The question to be answered is at which pressure the mean nearest-neighbour distance of GaInO3 (C2/m) reaches 1.9081 Å, within 0.0010 Å. It is answered by calculations with PET-OMat-S+D3(BJ) in UPET 0.3.1. Only a limited set of settings is available for the calculations, namely 0, 2.5, 5 and 10 GPa.

The search is begun at 10 GPa, where 1.8888 Å is found.

The next setting is fixed by the observation that pressure usually brings the atoms closer together. As the present value is too low, the run is made at 2.5 GPa. It gives 1.9080 Å. This value is accepted, as it lies within the tolerance of the target.